Calculations with PET-MAD-S 1.6 in UPET are made, one candidate after another, to find which of 14 crystals that contain tellurium reaches a density of 5.140 g/cm³ within 0.100 g/cm³.

Known in advance for all candidates is the mean atomic mass, as listed here:

\begin{tabular}{lr}
\hline
candidate & mean atomic mass (u) \\
\hline
Mg3Cd3Te5Se (P3m1) & 93.93 \\
Cd6TeSeS4 (Cm) & 84.11 \\
In2GeTe4 (R-3m) & 116.10 \\
Zn5TeSe2S2 (R3m) & 67.66 \\
Li8TeO3 (Pm-3m) & 19.26 \\
GeSnTeS (Cm) & 87.75 \\
ScTe (P6\_3/mmc) & 86.28 \\
MgZnHgTe3 (Imm2) & 112.18 \\
BaAl4PbTe8 (P422) & 105.23 \\
Zn3Te2Se (I-4m2) & 88.39 \\
Zn3Be2Te3S2 (Cm) & 66.11 \\
Zn6Te3SeS2 (P31m) & 76.51 \\
MgHgTe2 (Fd-3m) & 120.02 \\
HgSn2Pb2Te5 (P4mm) & 149.04 \\
\hline
\end{tabular}

The choice follows a trend seen in earlier results for crystals that contain tellurium, in which a higher mean atomic mass mostly goes with a higher density. Zn3Te2Se is calculated first and gives 5.533 g/cm³. As the result exceeds the target, the next candidate should have a lower mean atomic mass. Zn6Te3SeS2, with 76.51 u, gives 5.187 g/cm³. Its value lies within the tolerance, and this crystal is accordingly the one that was sought. The search required two runs.